The aim is to find the strain along [11-20] under uniaxial stress at which the band gap of Mg2GeSnO6 (R3) reaches 2.96 eV, within 0.01 eV. Calculations with PBE in VASP are used to answer this. Only the settings -1, 0, +1 and +2 % were available for the runs.

The first run, at -1 %, gives 3.00 eV.

The opening run sat at one end of the available settings, and the value it produced was too high. The remaining candidates all lie on one side, so 0 % comes next. Its result is 2.96 eV. That value is close enough to the target of 2.96 eV, and no further runs are needed.